The question here is at which strain along [001] under uniaxial stress the mean nearest-neighbour distance of TiRuPb2O6 (I4/m) reaches 2.1208 Å, to within 0.0005 Å. We answer it with SevenNet-0 calculations in SevenNet. We can run calculations at -1.6, -0.8, 0, +0.8 and +1.6 % and at no other settings.

At 0 %, the first value obtained is 2.1191 Å.

So far the result is too low, and we know that stretching a crystal usually moves its atoms apart. That points to +1.6 % as the next setting. It gives 2.1218 Å.

The linear estimate based on the last two results is about +1.01 %, so the next run is at +0.8 %, the nearest available setting. It gives 2.1205 Å.

That is within the tolerance, and the search is complete.